Matching the maximum zone-centre phonon frequency without LO shift to a target across crystals that contain indium

Which of 13 crystals that contain indium has a maximum zone-centre phonon frequency without LO shift of 531 cm⁻¹, within 20 cm⁻¹? The maximum zone-centre phonon frequency without LO shift is calculated with PBE+D3(BJ) in SIESTA, one candidate at a time.

Table: mean nearest-neighbour distance of each candidate, from earlier calculations.

| candidate | structure | mean nearest-neighbour distance (Å) |
|---|---|---|
| InCuO2 | P6_3/mmc | 1.9363 |
| AlIn3O6 | R3 | 2.0132 |
| AlInO3 | R-3c | 1.9558 |
| AlInSbAs | R3m | 2.5671 |
| GaInP2 | R3m | 2.4251 |
| AlInBiAs | R3m | 2.5940 |
| GaInN2 | R3m | 2.0150 |
| Sr2InSbO6 | P4/mmm | 2.1822 |
| InN | wurtzite | 2.1876 |
| AlGa3In2Sb6 | P3m1 | 2.6993 |
| GaInSbP | P3m1 | 2.5076 |
| Ga2InAs3 | I-4m2 | 2.5128 |
| Ga2InSbAs2 | P3m1 | 2.5711 |

The mean nearest-neighbour distance serves as a guide here, since earlier results for crystals that contain indium show that a larger mean nearest-neighbour distance mostly comes with a lower maximum zone-centre phonon frequency without LO shift.

GaInSbP comes first and gives 330 cm⁻¹. The value falls short of the target, so the next candidate has a smaller mean nearest-neighbour distance. InN, at 2.1876 Å, gives 541 cm⁻¹. That is the crystal sought. Search complete after two runs.